Looking among 10 crystals of space group P4/mbm that contain cadmium for a formation energy of 0.180 eV/atom within 0.030 eV/atom. Formation energy is calculated for one candidate at a time, with PBE in VASP. The candidates, with mean atomic mass as already known:

<table>
<tr><th>candidate</th><th>mean atomic mass (u)</th></tr>
<tr><td>Sm2CdNi2</td><td>106.1</td></tr>
<tr><td>ErMn9Cd2</td><td>73.9</td></tr>
<tr><td>Tb2CdFe2</td><td>108.4</td></tr>
<tr><td>SmCd2Fe9</td><td>73.1</td></tr>
<tr><td>Nd2CdNi2</td><td>103.7</td></tr>
<tr><td>Ti2CdCo2</td><td>65.2</td></tr>
<tr><td>Tb2CdNi2</td><td>109.5</td></tr>
<tr><td>TbCr9Cd2</td><td>71.0</td></tr>
<tr><td>Pr2CdNi2</td><td>102.3</td></tr>
<tr><td>VCd2Ni5C2</td><td>59.3</td></tr>
</table>

Among crystals of space group P4/mbm that contain cadmium, a higher mean atomic mass has mostly gone with a lower formation energy in earlier results. The choice follows this. Beginning with Pr2CdNi2, the result is −0.346 eV/atom. That is too low, so the next candidate has a lower mean atomic mass: TbCr9Cd2, with 71.0 u. It gives 0.438 eV/atom. To bring the result down, ErMn9Cd2 was tried, having a higher mean atomic mass of 73.9 u. It gives 0.160 eV/atom. This crystal lies within tolerance of the target, and the search is complete.